My aim was to find the thickness of a film with (111) faces for which the minimum direct gap of Cu2O (Pn-3m) comes to 0.53 eV with an accuracy of 0.02 eV. I did this with PBE in CP2K 2026.2. The crystal structures used here had already been relaxed with PBEsol. Only 4.9, 7.3, 9.8 and 12.2 Å could be used as settings in my runs.

At 4.9 Å, where I began, the value came out as 0.81 eV. I began with the extreme setting, but the value it gave was too high. All remaining settings lay on one side of it. With 9.8 Å I obtained 0.53 eV. That is close enough to the target of 0.53 eV, and the search ended after two runs.